Calculations with SevenNet-l3i5 in SevenNet are made, one candidate after another, to find which of 12 crystals of space group R-3 reaches a density of 5.791 g/cm³ within 0.080 g/cm³. As a guide, the table below gives the mean atomic mass, which is known for every candidate:

| candidate | mean atomic mass (u) |
|---|---|
| ZrMnO3 | 38.83 |
| CuSnF6 | 37.03 |
| TiMnO3 | 30.16 |
| AlGaS3 | 38.58 |
| Sr2LaRuO6 | 51.12 |
| La2ZrPbO6 | 67.22 |
| La2YAlO6 | 48.97 |
| Li2NbBiO6 | 41.18 |
| NaAuC2N2 | 45.33 |
| Sr2ScTaO6 | 49.71 |
| MoSnH2O6 | 31.27 |
| TeSeO6 | 37.82 |

For crystals of space group R-3, previous results indicate that the density is mostly higher where the mean atomic mass is higher. The choice of the next candidate is based on this trend. The first calculation concerns MoSnH2O6, and the result is 5.582 g/cm³. A higher mean atomic mass is called for, as the last value was too low. For CuSnF6, with a mean atomic mass of 37.03 u, the calculation gives 4.355 g/cm³. Against the expected tendency, CuSnF6 lies further from the target. Evidently the mean atomic mass does not determine the result alone. The search proceeds. As the result falls short of the target, the next candidate should have a higher mean atomic mass. Sr2ScTaO6, with 49.71 u, gives 6.122 g/cm³. Drawing a straight line through the last two points, one expects the target at a mean atomic mass of roughly 47.33 u. La2YAlO6, with 48.97 u, lies nearest to this and yields 6.085 g/cm³. Being too high, this result points to a crystal with a lower mean atomic mass. The choice falls on Li2NbBiO6 (41.18 u), which yields 5.828 g/cm³. Since this result is within the tolerance, the crystal in question is the one looked for.